### Selection among crystals of space group P-43m by band gap

The aim is to identify, among 10 crystals of space group P-43m, a crystal whose band gap is 0.877 eV within 0.090 eV. Candidates are calculated sequentially with PBE, using FLEUR. For each candidate, the mean atomic mass is known in advance. The values are as follows.

| candidate | mean atomic mass (u) |
|---|---|
| GeSn4C3 | 73 |
| In7Cu4Sn | 98 |
| VCu3Se4 | 70 |
| Mg4TiN4 | 22 |
| Si7Ge | 34 |
| NaCaIn3P4 | 59 |
| SrLi3AlTe4 | 72 |
| Mg4HfN4 | 37 |
| Cd4Se3S | 90 |
| Mg4ZrN4 | 27 |

For crystals of space group P-43m, earlier results indicate that the band gap is mostly smaller where the mean atomic mass is higher. This trend is used to select the next candidate.

Mg4ZrN4 is calculated first. Its band gap is 2.443 eV. With the value too high, the next choice is VCu3Se4, whose mean atomic mass of 70 u is higher. The calculation gives 0.816 eV. The result agrees with the target of 0.877 eV within the tolerance, and this crystal is therefore the one that was sought.